## Screening crystals that contain molybdenum for a target formation energy

This section follows a search through 11 crystals that contain molybdenum for a formation energy of −1.8340 eV/atom, with a tolerance of 0.0800 eV/atom, where each candidate was calculated in turn with PBE in VASP 6.6.1.

The following table gives the known mean atomic mass of each candidate.

| candidate | mean atomic mass (u) |
|---|---|
| WMo2 (Fmmm) | 125.2 |
| W5Mo2 (C2/m) | 158.7 |
| ZrHfNb2MoN5 (Imm2) | 62.2 |
| Ni2WMo2 (C2/m) | 98.6 |
| Li4MoO4 (I4/m) | 20.9 |
| ZrTaMo (Cmme) | 122.7 |
| MoO3 (ReO3 type) | 36.0 |
| TiNb2MoN4 (P3m1) | 48.2 |
| AlMo4P2C (P-3m1) | 60.6 |
| Ru6MoSi6 (P6/mmm) | 67.0 |
| V3Al2Mo3 (Pmm2) | 61.8 |

Since earlier results for crystals that contain molybdenum mostly pair a higher mean atomic mass with a higher formation energy, candidates were chosen with this in mind.

The first calculation, for AlMo4P2C, gives a formation energy of −0.2575 eV/atom. The value is too high, which points to a crystal with a lower mean atomic mass, and Li4MoO4, whose mean atomic mass is 20.9 u, yields −1.9256 eV/atom. The two most recent results, joined by a straight line, point to a mean atomic mass near 23.1 u, and MoO3, with 36.0 u the closest of those left, gives −1.8851 eV/atom. This is the crystal that was sought, and the search ends here.